A crystal with a substitution energy of 0.372 eV, within 0.070 eV, was sought among 11 indium-doped crystals that contain gold. The substitution energy was calculated for one candidate after another with PET-OMat-S in UPET. Listed below is the change in volume per atom of each candidate, taken from earlier calculations.

\begin{tabular}{lrrr}
\hline
candidate & crystal structure & defect & change in volume (\%) \\
\hline
Au4PbBi & I-4m2 & In-doped, −0.8\% biaxial strain in the (001) plane, cell of 24 atoms & -0.9 \\
AuPt & P4/mmm & In-doped, cell of 24 atoms & 0.7 \\
CuAu3Sn4 & P-3m1 & In-doped, cell of 32 atoms & -0.3 \\
Cu3Au & Cu3Au type & In-doped, cell of 32 atoms & 0.8 \\
ScAuSi & P-6m2 & In-doped, cell of 24 atoms & 2.2 \\
Au5Sn & R32 & In-doped, cell of 24 atoms & -0.4 \\
Au & hcp & In-doped, cell of 36 atoms & 0.6 \\
ZnGaAu & P-62m & In-doped, cell of 27 atoms & 2.6 \\
LiAuSn2 & P-3m1 & In-doped, cell of 36 atoms & 3.0 \\
LaAu2Si2 & I4/mmm & In-doped, −1\% biaxial strain in the (001) plane, cell of 25 atoms & 1.7 \\
MgAu2Sn2Pb & R3m & In-doped, cell of 24 atoms & -1.1 \\
\hline
\end{tabular}

For indium-doped crystals that contain gold, a larger change in volume per atom has been found in earlier results to go mostly with a higher substitution energy. The choice was guided by this.

The first calculation was done for In-doped ScAuSi and gave a substitution energy of 1.778 eV.

The result exceeded the target, and In-doped CuAu3Sn4, whose change in volume per atom was -0.3 %, was chosen for its smaller change in volume per atom. It gave -0.089 eV.

By a linear estimate through the last two results, the target lies at a change in volume per atom of about 0.3 %. Among the remaining candidates, In-doped Au is closest, at 0.6 %, and gave -0.687 eV.

The result for In-doped Au moved away from the target, against the rule of thumb, so the change in volume per atom is not all that counts. The search was continued. To bring the result up, In-doped LaAu2Si2 was taken next, as its change in volume per atom of 1.7 % is larger. It gave 0.793 eV.

To bring the result down, In-doped Cu3Au was taken next, as its change in volume per atom of 0.8 % is smaller. It gave 0.388 eV.

This crystal is therefore the one that was looked for, and the search was ended there.